**Search among sheets that contain tellurium for a given minimum direct gap**

Among 9 sheets that contain tellurium, a crystal with a minimum direct gap of 1.3 eV ± 0.1 eV is sought. Candidates are calculated one by one with LDA in CP2K.

Values of the mean nearest-neighbour distance from earlier calculations are given for each candidate in the table below.

```
candidate                    form  mean nearest-neighbour distance (Å)
BiAs3Te4Se2          single layer                                2.796
MoTe2        parallel, Te over Te                                2.706
Bi2TeSe2                 3 layers                                2.928
BiSb3Te5Se           single layer                                2.947
GeBiSbTe4                2 layers                                2.981
GaSb3Te5Se           single layer                                2.814
InGeBiTe4            single layer                                2.936
Al2TeSe                  3 layers                                2.531
As2Te2S              single layer                                2.723
```

The selection uses a trend seen in earlier results for sheets that contain tellurium: a larger mean nearest-neighbour distance mostly comes with a smaller minimum direct gap.

First, BiAs3Te4Se2 is calculated, giving 1.0 eV. Below target, so the next choice is As2Te2S, with a smaller mean nearest-neighbour distance of 2.723 Å. It yields 1.0 eV. This is too low, so a crystal with a smaller mean nearest-neighbour distance is next: Al2TeSe, with a mean nearest-neighbour distance of 2.531 Å. It gives 1.6 eV. Since the result exceeds the target, the search turns to MoTe2, whose mean nearest-neighbour distance is larger, at 2.706 Å. Its result is 1.1 eV. The closest result was that of MoTe2, 1.1 eV. By the computed values and the search rule, the wanted mean nearest-neighbour distance lies between 2.531 Å and 2.706 Å. The list of untried candidates contains none in this range, and the search ends here without a match.